For GaS (P6_3/mmc), the aim is a band gap of 2.850 eV, within 0.040 eV, and the quantity to be varied is the number of layers. The calculations were carried out at the HSE06@PBE level in GPAW. The crystal structures had previously been relaxed with PBE+D3(BJ). Calculations are, however, available only at 1, 2, 3 and 4 layers, so the answer must be drawn from these settings alone.

A first calculation at 3 layers produces 2.579 eV. This is too low, and a single run does not show in which direction to proceed, so a second run is made at 4 layers. It gives 2.445 eV. Since the previous step led away from the target, the setting is taken to 2 layers on the other side, where the result is 2.826 eV. The target of 2.850 eV is thereby met to within the tolerance, and the search stops here.